Band gap of Al2AsP (R3m) as a function of biaxial strain in the (0001) plane

For Al2AsP (R3m), we searched for the biaxial strain in the (0001) plane at which the band gap equals 1.25 eV to within 0.01 eV, using PBEsol as implemented in Quantum ESPRESSO. The setting can take only the values -1, -0.5, 0, +0.5 and +1 %, and no other values were available for the calculations.

The search begins at +0.5 %, with a result of 1.29 eV.

This lies above the target. To learn in which direction the value changes, a second run was made at +1 %, giving 1.32 eV.

The linear estimate based on the last two runs is about -0.17 %. At 0 %, the nearest setting available, the result is 1.25 eV.

That result lies within the tolerance, so the search stops after three runs.